**Search among films with (100) faces that contain tungsten for a set surface energy**

The search covers 11 films with (100) faces that contain tungsten, and ends when a candidate with a surface energy of 3.14 J/m², within 0.03 J/m², is found. Each EAM calculation is done in LAMMPS.

Previously calculated values of the mean nearest-neighbour distance are as follows for each candidate.

```
candidate     crystal structure    film  mean nearest-neighbour distance (Å)
TaWMo(100)                 Fmm2   4.8 Å                                 2.72
TaW5(100)                  P2/m   8.2 Å                                 2.68
TiW4(100)                  C2/m  12.8 Å                                 2.71
TiW(100)                 P2_1/m  10.9 Å                                 2.73
Ta8W(100)                I4/mmm  14.7 Å                                 2.81
TaW2(100)                  Fmmm   6.4 Å                                 2.73
W4Mo(100)                  C2/m   6.4 Å                                 2.68
WMo6(100)                  C2/m   9.0 Å                                 2.67
Ta2W(100)                  Fmmm   4.8 Å                                 2.74
TiTa2W3(100)               P2/m   5.6 Å                                 2.68
ReW4(100)                  C2/m  12.9 Å                                 2.67
```

Candidates are picked using a trend seen in earlier results for films with (100) faces that contain tungsten, where a larger mean nearest-neighbour distance mostly goes with a lower surface energy. The first candidate is TaW5(100), with a surface energy of 3.18 J/m². The result exceeds the target, so a crystal with a larger mean nearest-neighbour distance is needed. TaWMo(100), with 2.72 Å, gives 2.62 J/m². The value is below the target. The next candidate has a smaller mean nearest-neighbour distance: TiW4(100), at 2.71 Å, which gives 3.16 J/m². This is the crystal being sought, so the search ends here.